This search concerns AlSb (wurtzite). We want the biaxial strain in the (0001) plane at which its strain normal to the plane is 0.331 %, within 0.070 %. All runs use PBE+D3(BJ) in CP2K. Only the settings -1.5, -0.75, +0.75 and +1.5 % can be used for the runs.

The search starts at -1.5 %, with a result of 0.696 %. The current value is too high. Because a crystal that is stretched in a plane usually gets thinner across it, the next setting is -0.75 %. This run gives 0.342 %. We are close enough to 0.331 % now, so we stop. In total we made two runs.